Among 13 films that contain arsenic, I searched for one whose ionisation energy is 5.0 eV to within 0.1 eV. Each candidate was calculated separately with PBE in VASP. I start from the band gap of the candidates, which earlier calculations have already determined. The values are listed below.

| candidate | crystal structure | film | band gap (eV) |
|---|---|---|---|
| AlIn2As2N(100) | Imm2 | 7.7 Å | 0.2 |
| Al6Ga4Sb5As5(100) | – | 8 Å, Sb at the surface | 0.6 |
| K2PdAs2(100) | Cmcm | 13.2 Å | 0.3 |
| BAsO4(100) | I-4 | 6.9 Å | 3.3 |
| MgSnAs2(11-20) | R3m | 4.3 Å | 1.3 |
| Ga4CdAs4Se(11-20) | R3m | 4.1 Å | 1.7 |
| AlGa5As6(010) | Cm | 12.2 Å | 1.0 |
| Na3AsS4(001) | P-42_1c | 10.8 Å | 1.8 |
| Na2LiGaAs2(110) | Cmce | 13.9 Å | 0.7 |
| AlGa2As3(11-20) | P3m1 | 10.2 Å | 0.8 |
| AlGa3Sb2As2(11-20) | P3m1 | 10.5 Å | 0.9 |
| Cs6InAs3(010) | P2_1/m | 6.5 Å | 0.3 |
| AlIn2AsP2(100) | Imm2 | 8.3 Å | 1.5 |

Among films that contain arsenic, earlier results indicate that a larger band gap usually comes with a higher ionisation energy. This tells me which candidate to try.

Starting candidate: AlGa3Sb2As2(11-20), result 4.8 eV.

Since the value falls short of the target, I took AlGa5As6(010), whose band gap is larger at 1.0 eV. The result was 5.0 eV.

That matches the target of 5.0 eV within the tolerance, so this is the crystal I was after.